Searching crystals of space group Fmm2 for a given transverse speed of sound

Which of these 12 crystals of space group Fmm2 has a transverse speed of sound of 1.95 km/s, within 0.20 km/s? We'll check them one by one, using PET-OMat-S in UPET.

We don't have to calculate the mean atomic mass. It's already known for every candidate:

```
candidate      mean atomic mass (u)
Ag12Sn3Sb                       111
Y2Sc4GaInN8                      41
FeCo3B2                          42
Al2Ni3Cu2Rh                      58
MnFe2NiB2                        41
Rb2Pt3Se2S2                     109
AlGa3Sb2As2                      79
AlB3As2P2                        34
Cs2Ag2IBr5                      101
MnFe4Ni8PdPt2                    78
Al2Ga5InSb2P6                    59
Si3Ge4SnC8                       37
```

We look at earlier results for crystals of space group Fmm2. Those with a higher mean atomic mass mostly show a lower transverse speed of sound. So we choose with that in mind.

Let's begin with Y2Sc4GaInN8. We get 4.18 km/s. The value is too high, so we move to a higher mean atomic mass. We take AlGa3Sb2As2 (79 u) and get 2.61 km/s. Linear estimate: a mean atomic mass of about 95 u. Closest remaining: Cs2Ag2IBr5, at 101 u. Value: 0.94 km/s. Here is where the search stands after three runs. Going by the results and the rule that guided us, the crystal we want should have a mean atomic mass between 79 u and 101 u. No candidate left to try sits in that window. The closest result was for AlGa3Sb2As2, with 2.61 km/s.